A worked search: minimum direct gap across crystals that contain germanium

Among 14 crystals that contain germanium, we look for a minimum direct gap of 3.897 eV. Anything within 0.200 eV will do. The minimum direct gap comes from r2SCAN calculations in GPAW, done for one candidate after another. Keep in mind where the structures come from. They were relaxed earlier with PBE.

To guide the choice, we use the mean atomic mass. It is known for all candidates, as listed below.

```
candidate   structure  mean atomic mass (u)
HfNb2GeO8          Cm                  47.1
GeC2O6           C222                  21.4
MgZnSiGeO6         R3                  28.6
Si4Ge5Sn           Cm                  59.4
Zr2HfGeO8          Cm                  46.8
HfSi2Ge3N8         Pm                  40.3
SiGe             Pnma                  50.4
Ca6SiGeO2        Imm2                  37.3
SiGe3          P6_3mc                  61.5
SiGe             R-3m                  50.4
SiGeO4          F-43m                  27.5
SiGe             P3m1                  50.4
Mg2GeO4         P-3m1                  26.5
Mg2GeSnO6          R3                  33.6
```

For crystals that contain germanium, past results show a trend. When the mean atomic mass is higher, the minimum direct gap is mostly smaller. We let this guide the search.

Our first calculation is for HfNb2GeO8. It gives 1.991 eV. To bring the value up, the next candidate has a lower mean atomic mass: Mg2GeSnO6 (33.6 u). The result is 3.759 eV. That is our crystal. In total we made two runs.